This entry follows a search among 14 crystals of three elements for a transverse speed of sound of 1.43 km/s, to within 0.10 km/s. Each candidate was calculated in turn with PET-OMAD-S in UPET.

For each candidate the mean atomic mass is already known. It is listed here.

```json
[
  {"candidate": "Cu4BrCl3", "structure": "P-43m", "mean atomic mass (u)": 55.05},
  {"candidate": "Ga2BSb3", "structure": "P3m1", "mean atomic mass (u)": 85.92},
  {"candidate": "SiGe3C2", "structure": "P6_3/mmc", "mean atomic mass (u)": 45.00},
  {"candidate": "TaVS5", "structure": "P-1", "mean atomic mass (u)": 56.03},
  {"candidate": "Ge4Te3Se", "structure": "R3m", "mean atomic mass (u)": 94.04},
  {"candidate": "In4BiP3", "structure": "I-42m", "mean atomic mass (u)": 95.15},
  {"candidate": "Al4AsP3", "structure": "Amm2", "mean atomic mass (u)": 34.47},
  {"candidate": "TiWC", "structure": "I-4m2", "mean atomic mass (u)": 81.24},
  {"candidate": "CaZrBi2", "structure": "R-3m", "mean atomic mass (u)": 137.32},
  {"candidate": "TaNbTe5", "structure": "Pm", "mean atomic mass (u)": 130.27},
  {"candidate": "Sc4SN3", "structure": "Pm-3m", "mean atomic mass (u)": 31.74},
  {"candidate": "AlInBi2", "structure": "R-3m", "mean atomic mass (u)": 139.94},
  {"candidate": "MgZnO2", "structure": "P-4m2", "mean atomic mass (u)": 30.42},
  {"candidate": "Si8SnC3", "structure": "Cm", "mean atomic mass (u)": 31.62}
]
```

The choice is guided by earlier results for crystals of three elements. In these, crystals with a higher mean atomic mass mostly have a lower transverse speed of sound.

A first calculation for CaZrBi2 yields a transverse speed of sound of 1.79 km/s. Since the value is too high, the next candidate should have a higher mean atomic mass. That is AlInBi2, at 139.94 u, and it yields 1.38 km/s. That settles it. This crystal is the one looked for, after two runs in total.